We want the share of Ga replaced by Al at which GaP (zinc blende) has a linear thermal expansion coefficient at 300 K of 3.4 ×10⁻⁶/K, to within 0.1 ×10⁻⁶/K. The runs below use PBEsol in VASP 6.6.1. Only the settings 0, 25, 50, 75 and 100 % can be used here, so any value in between has to be judged from these runs.

We start at 100 %. This gives 2.9 ×10⁻⁶/K.

We began at the edge of the range of settings, and the value fell short. The search can only continue on the remaining side, and the next candidate is 75 %, giving 3.4 ×10⁻⁶/K.

That meets the target within the tolerance, which ends the search after two runs.